This memo describes a search for the thickness of a hydrogen-capped film with (110) faces at which SiC (zinc blende) has a minimum direct gap of 1.759 eV, within 0.060 eV. Each run is a calculation with PBE in GPAW with local orbitals. Runs are possible at 4.7, 7.8, 10.9 and 14 Å and at no other setting.

Starting at 10.9 Å, the calculation gives 1.960 eV. The value is too high, and a single run does not indicate the direction. A second run at 4.7 Å therefore follows, and it gives 3.020 eV. The value moved away from the target, so the search continues on the other side, at 14 Å. It gives 1.797 eV. That is within the accepted range of the target, so the search finishes here.

The following table gives each run in turn, in the same order as the calculations were done.

| thickness (Å) | minimum direct gap (eV) |
|---|---|
| 10.9 | 1.960 |
| 4.7 | 3.020 |
| 14 | 1.797 |